TaGaSe4 (P2/m): setting the density through the choice of strain along [001] under uniaxial stress

The aim was a density of 7.04 g/cm³ for TaGaSe4 (P2/m), to within 0.01 g/cm³, by adjusting the strain along [001] under uniaxial stress. The calculations used PBE+D3(BJ) in VASP. Runs are possible at -1.5, 0, +1.5 and +3 % and at no other settings.

At 0 %, the calculation gives 6.99 g/cm³.
Because stretching a crystal usually lowers its density, and the current value is too low, the appropriate next step is -1.5 %. The run there gives 7.04 g/cm³.
This agrees with 7.04 g/cm³ within the tolerance, so no further runs are needed.